For LiBO2 (P2_1/c), where does the minimum direct gap hit 5.64 eV, to within 0.01 eV, as we vary the strain along [001] under uniaxial stress? We find out with LDA in GPAW. The crystal structures were relaxed beforehand with PBEsol, and these calculations start from those structures. We're limited here, because the only settings available for a run are -2.25, -1.5, -0.75 and 0 %.

Beginning at 0 %, the result is 5.59 eV. An extreme setting was tried first, and its value is too low. The search therefore moves to the remaining side, starting with -1.5 %, which yields 5.70 eV. Drawing a straight line through the last two points puts the target near -0.68 %, so we go to -0.75 %, the closest available setting, and get 5.64 eV. That is within the tolerance of the target, so the search stops here.